The question here is at which biaxial strain in the (0001) plane the minimum direct gap of WTeO6 (R-3) reaches 1.85 eV, within 0.02 eV. We answer it with LDA calculations in ABINIT. Structural relaxation had been done separately, with PBE, prior to the calculations reported here. The calculations are restricted to the following settings: 0, +1, +2 and +3 %.

The first run, at 0 %, gives 2.08 eV. With the first run at the extreme setting and its value too high, there is no room to move outward. The search proceeds with +1 % and obtains 1.97 eV.

Drawing a straight line through the two most recent points gives roughly +2.1 % for the target. The closest setting we can use is +2 %, and it yields 1.85 eV. The search is therefore complete after three runs.